**Picking one of the crystals with the antifluorite structure by its maximum zone-centre phonon frequency without LO shift**

The goal is a maximum zone-centre phonon frequency without LO shift of 242.4 cm⁻¹, within 10.0 cm⁻¹, among 10 crystals with the antifluorite structure. The candidates are calculated one by one with PBE in VASP.

For each candidate, the bulk modulus is known from earlier work, and the table below summarises it.

```
candidate,bulk modulus (GPa)
Pt2Si,209.2
Ta2Si,172.4
Cs2S,13.5
Mg2Si,54.8
In2Cd,31.5
Mg2Pt,69.7
Li2O,81.2
Mg2Ge,50.3
Ni2Si,165.9
Co2P,222.4
```

The choice is guided by a pattern seen in earlier results for crystals with the antifluorite structure: a higher bulk modulus mostly comes with a higher maximum zone-centre phonon frequency without LO shift.

For Cs2S, the first candidate, the calculation yields 119.1 cm⁻¹. Below target. The next choice is Li2O, with a higher bulk modulus of 81.2 GPa. Its result is 521.9 cm⁻¹. Fitting a straight line through the two most recent results gives a bulk modulus of about 34.2 GPa, and the nearest remaining candidate, In2Cd at 31.5 GPa, yields 107.1 cm⁻¹. A linear estimate based on the last two results points to a bulk modulus of about 47.7 GPa. Among the candidates still open, Mg2Ge (50.3 GPa) is nearest, giving 248.8 cm⁻¹. This crystal meets the tolerance, and the search closes after four runs.